The goal is the share of Ag replaced by Au at which MgAgSb (half-Heusler) has a Young's modulus of 57.2 GPa, to within 1.0 GPa. Runs use PBEsol in VASP. Runs are restricted to 0, 25, 50, 75 and 100 %, and no other settings can be requested.

At 0 %, the calculation gives 53.6 GPa. Since the first run already sat at the end of the range and fell short of the target, only settings on one side are left. Next is 25 %: 59.9 GPa. Between 0 % and 25 % there is no further setting, and the target 57.2 GPa lies between their results. Neither is within the tolerance. The closest result is 59.9 GPa, from 25 %. Interpolating linearly, the target would be met at about 14 %.